At which pressure does Ga2B3P2N3 (Cm) have a lattice parameter a of 9.746 Å, within 0.010 Å? The calculations below, done with PET-MAD-S 1.6 in UPET, answer this. The setup allows runs at 0, 5, 10 and 15 GPa and at no other settings.

The first run, at 0 GPa, gives 9.829 Å.

The value so far is too high. Since pressure usually shortens the lattice parameters, the next run was 5 GPa, which gave 9.745 Å.

This meets the target of 9.746 Å within the tolerance, and the search stops after two runs.